The search looked for a formation energy of -0.2791 eV/atom, within 0.0300 eV/atom, among 13 crystals that contain vanadium. Each candidate was calculated in turn in UPET at the PET-OMat-S level.

The mean nearest-neighbour distance of each candidate, known from earlier calculations, was as follows.

| candidate | mean nearest-neighbour distance (Å) |
|---|---|
| V6WN7 (R-3) | 2.0249 |
| NbV3Se8 (C2/m) | 2.5022 |
| V2FeSi (Heusler) | 2.5303 |
| TiV3Co4Si4 (Pm) | 2.3452 |
| VCrB2 (Amm2) | 1.9845 |
| VMnAg5 (Cm) | 2.8586 |
| Ta2VMoP4 (Pm) | 2.4629 |
| HfTiV2Si8 (Cm) | 2.4872 |
| VPt2Si3 (Pmc2_1) | 2.4477 |
| VAu4 (C2/m) | 2.8334 |
| NbV2N3 (P-62m) | 1.9751 |
| Hf3VCo4 (Im-3m) | 2.6877 |
| V2NiPtSi4 (Pm) | 2.3901 |

The search was guided by a trend seen earlier for crystals that contain vanadium: where the mean nearest-neighbour distance was larger, the formation energy was mostly higher as well. The first candidate was Ta2VMoP4, whose formation energy came out as -0.7336 eV/atom. The value lay below the target, so VAu4, with a larger mean nearest-neighbour distance (2.8334 Å), followed. It gave -0.0257 eV/atom. A linear estimate from the last two results placed the target near a mean nearest-neighbour distance of 2.7008 Å. The closest candidate left was Hf3VCo4, with 2.6877 Å, which gave -0.2738 eV/atom. This was the crystal sought, and the search ended after three runs.